The band gap of Si3N4 (P31c) as a function of biaxial strain in the (10-10) plane

Using PW91 in VASP, we search for the biaxial strain in the (10-10) plane that gives Si3N4 (P31c) a band gap of 4.649 eV, within a tolerance of 0.008 eV. The structures used here had already been relaxed with PBEsol. Only the settings -1.5, -1, -0.5 and 0 % can actually be computed here.

Starting at 0 %, we obtain 4.702 eV.

We started at the edge of the range and landed too high. From here the search can only go one way, so we try -0.5 %. This gives 4.649 eV.

With 4.649 eV at -0.5 %, we have reached the target of 4.649 eV after two runs.